Selecting one of the crystals of two elements by its minimum direct gap

Among 8 crystals of two elements, the aim is to find one whose minimum direct gap is 4.56 eV, within 0.10 eV. Each candidate is calculated in turn with mBEEF using VASP 6.6.1.

For each candidate, the volume per atom is already known from earlier calculations:

| candidate | volume per atom (Å³) |
|---|---|
| MgSe (P4_2/mnm) | 27.3 |
| Rb2Te (antifluorite) | 52.8 |
| LiN3 (C2/m) | 11.0 |
| MgTe (P4_2/mnm) | 35.2 |
| MgS (P4_2/mnm) | 23.5 |
| CdSe (wurtzite) | 29.3 |
| AlN (rock salt) | 8.1 |
| CdTe (wurtzite) | 35.5 |

For crystals of two elements, earlier results suggest that the minimum direct gap is mostly smaller where the volume per atom is larger. The choice of candidates follows this trend. Starting with CdTe, the minimum direct gap comes out at 1.15 eV. To bring the value up, a crystal with a smaller volume per atom is chosen: AlN, at 8.1 Å³. It gives 6.75 eV. On a straight line through the two latest results, the target corresponds to a volume per atom near 18.8 Å³. Next is MgS, the closest of those left at 23.5 Å³. It gives 4.61 eV. Since the value is within the tolerance, this crystal is the answer, and no further crystals need to be checked.